The runs below search for the biaxial strain in the (11-20) plane that gives CdS (wurtzite) a minimum direct gap of 1.097 eV, allowing 0.007 eV either way. They were done with LDA in SIESTA. Calculations exist at 0, +0.5, +1 and +1.5 %. Settings in between were not run.

A first run is made at 0 %. It gives 1.240 eV. The first run used a setting at one end of the available range, and its value came out too high. Only settings on one side of it remain, so the next run uses +1 %. It gives 1.150 eV. The last two runs define a straight line that meets the target at about +1.59 %. The nearest setting available is +1.5 %, where the calculation gives 1.101 eV. That lies close enough to the target of 1.097 eV, so no further runs are needed.